Here, PBEsol calculations in VASP locate the biaxial strain in the (0001) plane that gives K4NaCl5 (R-3m) a band gap of 4.72 eV to within 0.01 eV. The calculations use crystal structures relaxed beforehand with another method, PBE. Runs are possible at -1.2, 0, +1.2 and +2.4 % only.

Starting at 0 %, the calculation gives 4.80 eV.
The value is too high, and a single run gives no direction, so the next run uses +2.4 %. It yields 4.66 eV.
A straight line through the two latest results meets the target near +1.4 %. The closest available setting is +1.2 %, which gives 4.73 eV.
This result is close enough to 4.72 eV, and the search ends after three runs.

The following table gives all runs in the order in which they were made.

| strain (%) | band gap (eV) |
|---|---|
| 0 | 4.80 |
| 2.4 | 4.66 |
| 1.2 | 4.73 |